**Exercise: screening crystals that contain antimony by band gap**

Calculations with WC in GPAW, one candidate at a time, are used to find which of 13 crystals that contain antimony has a band gap of 0.44 eV, within 0.10 eV. The atomic positions and cell shapes come from an earlier relaxation with r2SCAN.

We already know the mean atomic mass of all candidates:

| candidate | structure | mean atomic mass (u) |
|---|---|---|
| TiCoSb | half-Heusler | 76.19 |
| Al3GaSbAs3 | Pm | 62.15 |
| KNaSb2O6 | R3 | 40.16 |
| AuSnSb | P2_13 | 145.81 |
| Al2GaInSb4 | P-4m2 | 90.69 |
| CaZn2Sb2 | P-3m1 | 82.87 |
| GaSbTeS2 | Imm2 | 76.64 |
| WSb2 | Pa-3 | 142.45 |
| SbAs | R3m | 98.34 |
| Sn2Sb2Se5 | Cm | 97.31 |
| TaBi2SbO8 | P2/c | 70.72 |
| Al3GaSb4 | Pm | 79.71 |
| Al2InSb3 | I-4m2 | 89.01 |

For crystals that contain antimony, earlier results suggest that the band gap tends to be smaller when the mean atomic mass is higher. We let this guide the search.

1. Our first choice is KNaSb2O6, which gives 2.87 eV.
2. Since the value is too high, we look for a higher mean atomic mass. Sn2Sb2Se5, at 97.31 u, gives 0.00 eV.
3. Drawing a straight line through the last two points, we expect the target near a mean atomic mass of 88.55 u. The closest remaining candidate is Al2InSb3, at 89.01 u, which yields 0.67 eV.
4. From a straight line through the last two results we estimate a mean atomic mass of 91.86 u. The nearest candidate left is Al2GaInSb4, with 90.69 u, giving 0.40 eV.

The result fits the target of 0.44 eV, so this is the crystal we wanted. In all, the search took four runs.